# A search for a set degree of spin polarisation near the Fermi level across crystals that contain tantalum

We search 14 crystals that contain tantalum for a degree of spin polarisation near the Fermi level of 12.2 % within 2.0 %, running PBE in GPAW on one candidate after another. These calculations use structures previously relaxed with PBEsol. We have the mean atomic mass for all candidates in advance, as listed here.

```
candidate     structure  mean atomic mass (u)
TaMnSi            P-62m                 87.99
TaCrC2             R-3m                 64.24
TaFeSi2Pb2         C2/m                117.89
TaMnGa2            Cmmm                 93.83
TaVSe5             I4mm                 89.54
Sr2TaRuO6        P4/mmm                 55.33
Ba2TaRuO6         Fm-3m                 65.27
TaRuPb2O6        P4/mmm                 79.24
TaMnSi2Pb2         C2/m                117.74
TiTaCo2          P4/mmm                 86.67
TaCrS4             Cmmm                 60.20
TaCo          CsCl type                119.94
TaFe2       cubic Laves                 97.55
TaVTe4             P2/m                123.72
```

Within crystals that contain tantalum, a higher mean atomic mass mostly means a lower degree of spin polarisation near the Fermi level, as earlier results show. This trend steers the selection.

First, Sr2TaRuO6 yields 23.8 %. To bring the value down, we pick a crystal with a higher mean atomic mass, Ba2TaRuO6 at 65.27 u. It gives 82.8 %. Ba2TaRuO6 breaks the rule of thumb and moves the value away from the target. Other factors besides mean atomic mass clearly matter, so the search proceeds. To bring the value down, we pick a crystal with a higher mean atomic mass, TaVTe4 at 123.72 u. It gives 12.9 %. This crystal satisfies the target of 12.2 % within the tolerance, and the search closes after three runs.